Calculations at the MACE-MPA-0 level with MACE 0.3.16 were used to find the pressure for which the minimum optical phonon frequency of AlGa (P4/mmm) equals 151 cm⁻¹ to within 2 cm⁻¹. The search is limited to the values 0, 2, 4, 6 and 8 GPa, at which calculations can be performed.

A first run at 0 GPa gave 127 cm⁻¹.

The first run was performed at an end of the range of settings and fell short of the target. The remaining candidates therefore lay on one side only, and the calculation was repeated with 2 GPa, giving 139 cm⁻¹.

A straight line through the last two runs reaches the target at about 4.0 GPa. The nearest available setting, 4 GPa, gave 150 cm⁻¹.

Agreement within the tolerance was thereby reached after three runs, and the search was ended.